# The energy above the undeformed crystal of KTaO3 (cubic perovskite) as a function of isotropic strain

For KTaO3 (cubic perovskite), the energy above the undeformed crystal depends on the isotropic strain. We look for the setting that gives 47 meV/atom, within 4 meV/atom, using LDA in the unnamed code. Runs can only be made at -3, -2.4, -1.8, -1.2 and −0.6 %.

We start at −0.6 %. The result is 3 meV/atom. Here the result is too low. Since the energy rises as the crystal is deformed further, we can tell where to look rather than guess. The next run uses −1.8 %, and it yields 26 meV/atom.

The direction was right and the step too short. A run further on, at −3 %, gives 76 meV/atom. Since the target falls between the values at −3 % and −1.8 %, we try −2.4 %, a setting in between. The result is 47 meV/atom. This is within the tolerance of the target, so the search ends after four runs.